A worked example: screening crystals of space group Fd-3m by Young's modulus

Our goal is a crystal with a Young's modulus of 191 GPa, within 10 GPa, chosen from 10 crystals of space group Fd-3m. The calculations use PBEsol in the unnamed code, and we run them for one candidate at a time.

Earlier calculations give us the mean nearest-neighbour distance of every candidate. These values are collected in the following table.

```
candidate  mean nearest-neighbour distance (Å)
Lu2Zr2O7                                2.1165
LiInTe2                                 2.9666
Ga3Te4                                  2.7084
Lu2Ti2O7                                2.0022
Ti2C                                    2.0879
In3Te4                                  2.8836
Lu2Hf2O7                                2.1061
Lu2Ge2O7                                1.9638
Sn2Sb2O7                                2.1199
LiAl                                    2.7365
```

When we choose among the candidates, a pattern from earlier results helps. In crystals of space group Fd-3m, those with a larger mean nearest-neighbour distance mostly have a lower Young's modulus. We begin the search with Lu2Ge2O7. The result is 311 GPa. The result is above the target. Moving to a larger mean nearest-neighbour distance leads to Sn2Sb2O7, whose mean nearest-neighbour distance is 2.1199 Å. The calculation gives 194 GPa. Because this result is within the tolerance, this crystal is the one we were looking for.